## Target minimum direct gap within crystals of three elements

Calculations with PBEsol+D3(BJ) in SIESTA, one candidate at a time, look for a minimum direct gap of 0.469 eV within 0.060 eV among 11 crystals of three elements. Prior structure relaxation: r2SCAN+D3(BJ).

Each candidate with its mean atomic mass, known beforehand:

| candidate | mean atomic mass (u) |
|---|---|
| In4Se3S (Pm) | 91 |
| Ga4SeS3 (Cm) | 57 |
| In2SeS (Cm) | 85 |
| Bi3SbTe6 (Cm) | 151 |
| In2TeSe (R3m) | 109 |
| Ga2SeS (P-3m1) | 63 |
| AlB3N4 (Imm2) | 14 |
| B2PN (Cmm2) | 17 |
| GaInS3 (Cmc2_1) | 56 |
| Ge3As2P (C2/m) | 66 |
| GaInSe2 (P-6m2) | 86 |

In earlier results for crystals of three elements, mean atomic masses and minimum direct gaps mostly move in opposite directions: a higher mean atomic mass usually means a smaller minimum direct gap. This guides the choice. Starting with In2SeS: minimum direct gap 1.432 eV. Above the target, so a higher mean atomic mass is tried next. Bi3SbTe6, at 151 u, gives 0.356 eV. Below the target, so a lower mean atomic mass is tried next. In2TeSe, at 109 u, gives 0.217 eV. Contrary to the rule of thumb, In2TeSe moved the result away from the target. Something besides mean atomic mass matters here. The search goes on. Since the result falls short, the next pick has a lower mean atomic mass: In4Se3S at 91 u, yielding 0.440 eV. This crystal is the one looked for, and the search ends here.